Volume per atom among crystals that contain selenium

We look for a crystal with a volume per atom of 23.48 Å³, allowing 0.70 Å³. There are 11 candidates, all crystals that contain selenium. The calculations use PBE in VASP, one candidate at a time. The mean atomic mass of each candidate is already known:

| candidate | mean atomic mass (u) |
|---|---|
| MgHg2Te2Se (Imm2) | 126.61 |
| Sc4Se3O3 (P2/m) | 46.47 |
| LuTa2BiSe8 (Cm) | 114.80 |
| Fe5CoSe6 (P-3m1) | 67.67 |
| Ti3SeS2 (P-6m2) | 47.78 |
| Mn5PbTe5Se (P3m1) | 99.91 |
| ZnSe (zinc blende) | 72.18 |
| TaCu3SeS3 (R3m) | 68.34 |
| CaNb2Se6 (P4_2/mnm) | 77.75 |
| CdSe (P3_221) | 95.69 |
| Zr3Se (P6_322) | 88.16 |

Earlier results for crystals that contain selenium show that a higher mean atomic mass mostly goes with a larger volume per atom. We use this to choose.

First candidate: CdSe. Result: 26.40 Å³. The value is too high. A lower mean atomic mass should help, so we try Zr3Se (88.16 u). It gives 23.60 Å³. This is the crystal we were looking for.